The effective electron mass of crystals that contain iodine: a screening for a specified value

Calculations with PBEsol in CP2K 2026.2 are used to find which of 12 crystals that contain iodine has an effective electron mass of 0.354 mₑ to within 0.020 mₑ, treating one candidate at a time.

The table below lists the band gap of each candidate, as obtained in earlier calculations.

| candidate | structure | band gap (eV) |
|---|---|---|
| K4I3Cl | Pm-3m | 3.9 |
| RbAgI2 | P-3m1 | 1.9 |
| Rb12IBr10Cl | C2/m | 3.6 |
| InPbI3 | Cmcm | 1.6 |
| Zr2Fe2AsI | R3m | 0.6 |
| Ag10P2S8ICl3 | Cm | 1.2 |
| Li3ICl2 | I4/mmm | 4.4 |
| Cu2IBr | R3m | 0.3 |
| Ag10P2S8I3Cl | Cm | 0.9 |
| Ca2I2O | Cmmm | 1.6 |
| Cs2SnPbI6 | P4/mmm | 0.6 |
| CsKIBr | P4mm | 3.8 |

In earlier results for crystals that contain iodine, the effective electron masses and band gaps mostly rise together: a larger band gap goes with a larger effective electron mass. The search draws on this. The search starts with Li3ICl2, for which the calculation gives 0.411 mₑ. This is above the target, so a crystal with a smaller band gap is taken next. The choice is K4I3Cl, whose band gap is 3.9 eV, and it gives 0.345 mₑ. With this result inside the tolerance, the search identifies this crystal as the one sought.